Calculations with r2SCAN+D3(BJ) (shifted to the M06-2X gap), run in VASP 6.6.1, are used to locate the biaxial strain in the (0001) plane at which the median optical transition energy of Zr2PtS6 (P-31m) comes to 7.70 eV, with a tolerance of 0.01 eV. Calculations are available at -1, 0, +1 and +2 % and at no other settings.

The search opens with a run at −1 %, which gives 7.88 eV. Too high a value from the first run, made at the end of the available range, leaves only one direction open. The next run therefore uses 0 % and gives 7.85 eV. That step was in the right direction, though too short. Going on to +2 % gives 7.70 eV. Since this falls within the tolerance, the search is complete.